### Finding the biaxial strain in the (001) plane at which YTaO4 (P2_1) reached the minimum direct gap we wanted

What we set out to find was the biaxial strain in the (001) plane that brought the minimum direct gap of YTaO4 (P2_1) to 3.43 eV within 0.02 eV, using PBEsol calculations in VASP 6.6.1. Only the settings -2, -1, 0, +1 and +2 % are admissible for the calculations.

We opened with a run at 0 %. It returned 3.28 eV. That was too low, and from one run we could not tell which way to move, so we ran a second one at -1 %. It gave 3.38 eV. Since the last step had not gone far enough, we went on past it to -2 %. That gave 3.44 eV. That landed within the tolerance, which ended the search.